The aim is to identify one of 10 crystals of space group P3m1 with a minimum direct gap of 0.71 eV, accurate to 0.06 eV, and r2SCAN calculations in GPAW 26.7.0 are carried out candidate by candidate. Earlier calculations provide the formation energy for every candidate, as summarised below.

```
candidate   formation energy (eV/atom)
AlGa4InAs6                      -0.447
NaAgF2                          -2.031
Zn5HgTe6                        -0.502
MgZn2Se2S                       -0.886
Zn3Cd3TeS5                      -0.804
Zn4SeS3                         -0.958
Mg5Hg3SeS7                      -1.113
MgPbS2                          -1.023
MgZn2Se3                        -1.043
Zn2HgTe3                        -0.436
```

Since earlier results for crystals of space group P3m1 show that those with a higher formation energy mostly have a smaller minimum direct gap, the formation energy of each candidate offered a guide to where its minimum direct gap would lie.

The first candidate is MgPbS2, whose minimum direct gap comes out as 1.87 eV. The value lies above the target, which points to a candidate whose formation energy is higher. For Zn2HgTe3, with -0.436 eV/atom, the result is 0.72 eV. The crystal thus satisfies the requirement, and the search concluded after two runs.